Among 10 films that contain zirconium, which one reaches a density of states near the Fermi level of 0.44 states/eV per atom within 0.03 states/eV per atom? PBEsol calculations in VASP test one candidate at a time. The following table lists the mean nearest-neighbour distance for every candidate, taken from earlier calculations.

```
candidate	crystal structure	film	mean nearest-neighbour distance (Å)
MgZr(11-20)	R-3m	7.6 Å	2.931
Zr3CN(0001)	R-3	21.1 Å	2.227
ZrNi(010)	Cmcm	19.7 Å	2.611
ZrAu2(110)	–	10 Å, Au at the surface	2.856
ZrHfAl6(100)	I4mm	9.9 Å	2.811
ZrTaC2(11-20)	R-3m	8.0 Å	2.165
ZrAlC2(110)	P4/mmm	6.8 Å	2.165
ZrTiC2(010)	Pmmn	7.2 Å	1.944
ZrSi2(001)	Cmcm	7.3 Å	2.512
Zr3Ga2(100)	P4/mbm	7.3 Å	2.704
```

The search is guided by a trend seen in earlier results for films that contain zirconium: where the mean nearest-neighbour distance is larger, the density of states near the Fermi level is mostly higher as well.

For the first candidate, ZrAu2(110), the density of states near the Fermi level comes out as 0.48 states/eV per atom.

The value is too high. With a smaller mean nearest-neighbour distance of 2.811 Å, ZrHfAl6(100) is next and gives 0.42 states/eV per atom.

At 0.42 states/eV per atom, ZrHfAl6(100) reaches the target of 0.44 states/eV per atom, after two runs.